## Strain along [110] under uniaxial stress as a means of fixing the volume per atom of Mg2GaCuSe4 (I-42m)

For Mg2GaCuSe4 (I-42m), the strain along [110] under uniaxial stress is sought that gives a volume per atom of 23.928 Å³, with a tolerance of 0.010 Å³. All runs use PBEsol in the unnamed code. Calculations can be carried out at the following settings only: 0, +0.8, +1.6 and +2.4 %.

Run 1, at +0.8 %, gives 23.801 Å³. At this stage the result is too low, and stretching a crystal usually gives it more volume. Setting +2.4 % is therefore run next. It gives 23.932 Å³. This meets the target of 23.928 Å³ within the tolerance, and the search stops here. Exactly 23.928 Å³ would, by interpolation, correspond to about +2.351 %.